At which biaxial strain in the (11-20) plane does the minimum direct gap of AlGaO3 (R3c) come to 3.53 eV, within 0.02 eV? Calculations with PBE+D3 in SIESTA are used to answer this. Results can be obtained for -2, -1, 0, +1 and +2 %, and for no setting in between or beyond.

The first run, at +2 %, gives 3.35 eV.

Starting from an extreme setting gave a value that is too low. That leaves settings on one side only, and the next run, with 0 %, gives 3.67 eV.

The last two runs define a straight line that meets the target at about +0.9 %. Running at the nearest available setting, +1 %, gives 3.52 eV.

The result lies close enough to the target of 3.53 eV, so no further run is needed.